Searching films that contain gallium for a given electron affinity

Among 13 films that contain gallium, one is sought whose electron affinity is 3.761 eV, within 0.050 eV. Each candidate is calculated in turn, using PBEsol in VASP.

Below, the band gap of each candidate is given. All values stem from earlier calculations.

```
candidate            crystal structure                     film  band gap (eV)
GaInN2(010)                          –  12 Å, In at the surface          0.524
GaIn2Sb2As(11-20)                 P3m1                    8.8 Å          0.692
Ga3Sb2As(100)                    I-4m2                    4.2 Å          0.736
Al4Ga2Bi3Sb3(11-20)                  –   9 Å, Bi at the surface          0.451
AlGa2As3(100)                     Imm2                    4.0 Å          1.618
SrLaGaO4(100)                     I4mm                    3.8 Å          2.831
Al4GaSb5(100)                     Imm2                    8.7 Å          0.627
AlGaInN3(100)                     P2_1                    4.9 Å          0.813
Al2GaN3(100)                    Cmc2_1                   14.1 Å          2.785
AlGa2Sb3(100)                     Imm2                    4.3 Å          1.083
AlGa2N3(11-20)                    P3m1                    9.5 Å          1.884
Al2GaP2N(11-20)                   P3m1                    3.6 Å          1.818
Ga2In3AsP4(010)                   Imm2                    4.1 Å          1.236
```

Among films that contain gallium, the band gap and the electron affinity mostly move in opposite directions. So a larger band gap points to a smaller electron affinity. This guides the next choice.

Ga3Sb2As(100) is the first candidate. Its electron affinity is 4.080 eV.

The result is too high. The next candidate is AlGa2Sb3(100), with a larger band gap of 1.083 eV. It gives 3.849 eV.

A straight line through the last two results puts the target at a band gap of about 1.215 eV. Of the candidates left, Ga2In3AsP4(010) comes nearest, at 1.236 eV. It gives 3.795 eV.

This crystal is the one sought. The search took three runs.